We seek the share of S replaced by I at which SnPb3S4 (P4/mmm) has a lattice parameter c of 12.14 Å, within 0.02 Å. The calculations use PET-OMat-S in UPET. We can run the calculation at 0, 6.25, 12.5 and 25 %, and at no other setting.

First run: at 0 %, the value is 11.93 Å. An extreme setting was tried first. The value there is too low. Only one direction is left open. Setting 6.25 % is run next. It yields 12.05 Å. The linear estimate from the last two runs is about 10.9 %. We run the nearest setting, 12.5 %. The result is 12.13 Å. This is close enough. The search is complete after three runs.

The table lists every run described above, in the order in which it was made.

| share replaced (%) | c (Å) |
|---|---|
| 0 | 11.93 |
| 6.25 | 12.05 |
| 12.5 | 12.13 |